Which biaxial strain in the (001) plane gives ScCu2 (I4/mmm) a strain normal to the plane of 1.494 %, within 0.100 %? Runs with PET-MAD-S 1.6 in UPET settle it. No setting other than -1.6, -0.8, +0.8 and +1.6 % can be run.

A first calculation at -0.8 % yields 0.753 %.

The value so far is too low. Since a crystal that is stretched in a plane usually gets thinner across it, the next setting is -1.6 %, which gives 1.557 %.

The result is close enough to 1.494 %, and the search ends here.